Search over strain along [1-100] under uniaxial stress for a target uniaxial stress in TaWMo2C4 (P-6m2)

For TaWMo2C4 (P-6m2), the goal is a uniaxial stress of -4.492 GPa within 0.400 GPa, and the strain along [1-100] under uniaxial stress that gives it is sought through PET-OMat-S calculations in UPET 0.3.1. The available settings were limited to -3, -1.5, +1.5 and +3 %.

At +3 %, the first run yields 4.149 GPa. With the value too high, the choice of the next setting follows from the fact that more stretching needs more tensile stress. It is +1.5 %, with a result of 1.957 GPa. The last two runs, joined by a straight line, point to about -2.9 %. The run is made at -3 %, the nearest available setting, with a result of -4.379 GPa. That result lies close enough to -4.492 GPa, so no further run is needed.